The aim is to find, among 11 crystals of space group Cm, one with an effective electron mass of 0.189 mₑ within 0.009 mₑ. Candidates are calculated one by one using PBEsol+D3(BJ) in GPAW 26.7.0. The geometries used here were obtained from an earlier relaxation with PBEsol. Earlier calculations give the following values of minimum direct gap for the candidates.

| candidate | minimum direct gap (eV) |
|---|---|
| Ga5SbAs2P2 | 0.5 |
| AlGa3O6 | 2.7 |
| Zn10TeSe8S | 0.9 |
| Al2In2BAs5 | 0.3 |
| GaAlN2 | 3.0 |
| Ga5InAs3P3 | 0.7 |
| Al3InSbAs3 | 0.9 |
| Cd10TeSe8S | 0.3 |
| Mg10TeSe8S | 1.7 |
| Ga6SbAsP4 | 0.8 |
| Al2GaInO6 | 2.8 |

Among crystals of space group Cm, a larger minimum direct gap has mostly gone with a larger effective electron mass in earlier results. The search uses this to decide which candidate to try.

We begin with GaAlN2, which gives 0.250 mₑ. The result lies above the target. We therefore move to a smaller minimum direct gap and try AlGa3O6 (2.7 eV), which gives 0.271 mₑ. This goes against expectation: AlGa3O6 brings the value further from the target, so factors other than the minimum direct gap play a part. The search proceeds. Since the value is too high, Mg10TeSe8S is tried next because of its smaller minimum direct gap of 1.7 eV. Its result is 0.184 mₑ. This is the crystal the search was looking for, so it ends here.